## Search over strain along [1-100] under uniaxial stress for a target transverse strain in Al3AsP2 (P3m1)

At which strain along [1-100] under uniaxial stress does the transverse strain of Al3AsP2 (P3m1) come to -0.154 %, within 0.040 %? This is determined by calculations with PBE in the unnamed plane-wave code. The search is confined to -1.5, -0.75, +0.75 and +1.5 %, since runs are possible at these settings only.

Run 1 at -1.5 %: 0.370 %.

The result so far is too high, and a crystal that is stretched in one direction usually shrinks across it. On that basis the search continues with -0.75 %, which returns 0.184 %.

A straight line through the last two runs reaches the target at about +0.61 %. The nearest available setting, +0.75 %, gives -0.181 %.

The search ends here, since the result is close enough to the target. Total: three runs.

The runs described above are listed below in the order in which they were carried out.

\begin{tabular}{lr}
\hline
strain (\%) & transverse strain (\%) \\
\hline
-1.5 & 0.370 \\
-0.75 & 0.184 \\
0.75 & -0.181 \\
\hline
\end{tabular}